Selecting from films with (100) faces that contain fluorine by ionisation energy

This example searches 8 films with (100) faces that contain fluorine for an ionisation energy of 9.24 eV, within 0.20 eV. Using GPAW with HSE06@PBE, we calculate the candidates one by one. These calculations start from structures that had been relaxed with PBEsol, not with the method used for the values themselves.

We begin with what is already known. Earlier calculations provide the band gap for every candidate, and these values are collected here.

| candidate | crystal structure | film | band gap (eV) |
|---|---|---|---|
| SrCdSbF(100) | P4/nmm | 8.9 Å | 1.040 |
| CsHF2(100) | I4/mcm | 9.2 Å | 8.340 |
| CaHgF4(100) | Cmmm | 10.9 Å | 3.861 |
| Cd2HgF6(100) | Immm | 7.7 Å | 4.129 |
| BaZnAsF(100) | P4/nmm | 4.2 Å | 1.746 |
| ZnPbPF(100) | P4/nmm | 7.9 Å | 1.796 |
| PbClF(100) | P4/nmm | 4.1 Å | 4.843 |
| SrZnNF(100) | P4/nmm | 7.3 Å | 2.103 |

In earlier results for films with (100) faces that contain fluorine, the band gap and the ionisation energy have mostly risen together, so that a larger band gap usually means a higher ionisation energy. We follow this pattern when choosing the next candidate.

The search starts with SrZnNF(100), which gives 5.42 eV.

As the value falls short of the target, a crystal with a larger band gap is chosen next. This is PbClF(100), at 4.843 eV, and the result is 7.80 eV.

That is too low, so the next candidate should have a larger band gap: CsHF2(100), at 8.340 eV. It gives 9.23 eV.

This matches the target within the tolerance, so this crystal is the one we were looking for.